We searched for the biaxial strain in the (001) plane that brings the mean nearest-neighbour distance of YPtSb (half-Heusler) to 2.8876 Å within 0.0020 Å, calculating each setting with PBE in VASP 6.6.1. The available runs are restricted to -2, -1, 0, +1 and +2 %, and intermediate settings were not computed.

Starting at 0 %, we obtain 2.8645 Å. It is known that stretching a crystal usually moves its atoms apart. As the value so far is too low, the search turned to +1 %, where the result was 2.8761 Å. The last two runs, joined by a straight line, suggest roughly +2.0 %, and the nearest setting we could use, +2 %, yields 2.8881 Å. With this the target of 2.8876 Å is met within the tolerance, and the search is complete.